Calculations with the unnamed plane-wave code, using r2SCAN+D4, are employed to determine the pressure at which the minimum direct gap of AlN (wurtzite) equals 5.18 eV to within 0.02 eV. Calculations are, however, available only at 0, 3, 6, 9 and 12 GPa, so the answer must be drawn from these settings alone.

Starting at 12 GPa, one obtains 5.40 eV. 6 GPa is taken next, because the first run, made at the outermost setting, returned a value that was too high and so left only one direction open. The value at 6 GPa is 5.19 eV. The target of 5.18 eV is thereby met to within the tolerance, and the search stops here.